Finding the pressure that gives Sr2TiSnO6 (Pmm2) a chosen mean nearest-neighbour distance

The question here is at which pressure the mean nearest-neighbour distance of Sr2TiSnO6 (Pmm2) reaches 2.0805 Å, to within 0.0005 Å. We answer it with PBEsol calculations in the unnamed code. Runs were not possible at arbitrary settings. We could use 0, 2.5, 5 and 7.5 GPa and no others.

At 2.5 GPa, the starting point, the calculation yields 2.0868 Å.

The result so far is too high. Since pressure usually brings the atoms closer together, the next setting should lie on the side that corrects this, so we ran 5 GPa, which gave 2.0835 Å.

A linear estimate from the last two runs puts the target at roughly 7.3 GPa. The nearest setting available is 7.5 GPa, and the run there yields 2.0807 Å.

That is what we were looking for. The run at 7.5 GPa gives 2.0807 Å, and the search is finished after three runs.